The question is which of 12 crystals that contain gallium has an effective hole mass of 0.34 mₑ, to within 0.05 mₑ. We answer it with PBEsol calculations in VASP 6.6.1, one candidate at a time. Earlier calculations provide the band gap for every candidate, as the following table shows.

| candidate | structure | band gap (eV) |
|---|---|---|
| Y2AlGaN4 | Cm | 1.31 |
| ScGaIn4N6 | Cm | 0.94 |
| AlGa6As7 | R3m | 0.54 |
| Al2GaBAs4 | Pmm2 | 0.66 |
| GaAlSb2 | Pmc2_1 | 0.44 |
| AlGaHgTe4 | I-4 | 1.10 |
| AlGaB2O6 | R32 | 4.58 |
| Al4Ga2Sb3As3 | Pm | 0.39 |
| Y2AlGaAs4 | Cm | 0.41 |
| GaAuSnS4 | I-4 | 0.80 |
| Ga3CuP2S2 | P-4m2 | 0.71 |
| Al4GaB3As8 | Cm | 0.44 |

In earlier results for crystals that contain gallium, the effective hole mass is mostly larger where the band gap is larger. This guides which candidate we examine next.

For GaAlSb2, the first candidate, we obtain an effective hole mass of 0.12 mₑ. To bring the value up, we select Ga3CuP2S2, whose band gap of 0.71 eV is larger, and obtain 0.32 mₑ. This crystal meets the requirement, and no further candidates need checking.